Which of 15 crystals that contain sulfur has a maximum zone-centre phonon frequency without LO shift of 293 cm⁻¹, within 10 cm⁻¹? Candidates are calculated one at a time with PBEsol in the unnamed plane-wave code. For each candidate, the mean nearest-neighbour distance is already known from earlier calculations and is shown in the table.

| candidate | mean nearest-neighbour distance (Å) |
|---|---|
| Zn2CdS3 (Imm2) | 2.3501 |
| Zn2SnS3 (P-3m1) | 2.5830 |
| Zn4As2S (P3m1) | 2.3188 |
| TiZnCu2S4 (I-42m) | 2.2745 |
| Hf2SN2 (P6_3/mmc) | 2.2381 |
| Mg2Zn2CdS5 (Imm2) | 2.3941 |
| Be2AlCuS4 (I-42m) | 2.1542 |
| SnPbTeS (Pmm2) | 2.9257 |
| NbInS4 (I-4) | 2.3119 |
| ZnCu2GeS4 (I-4) | 2.2666 |
| BaTiS4 (C2/c) | 2.3188 |
| Cu3AsS4 (I-42m) | 2.2526 |
| CdS (P3_121) | 2.5397 |
| ZnCu2SiS4 (I-4) | 2.2045 |
| Cd3TeS2 (P3m1) | 2.5641 |

Among crystals that contain sulfur, a larger mean nearest-neighbour distance has mostly gone together with a lower maximum zone-centre phonon frequency without LO shift in earlier results, and the choice was made accordingly. The first candidate is NbInS4, with a maximum zone-centre phonon frequency without LO shift of 418 cm⁻¹. Since the value is too high, the next candidate should have a larger mean nearest-neighbour distance. CdS (2.5397 Å) is chosen and gives 294 cm⁻¹. This crystal is therefore the one that was looked for.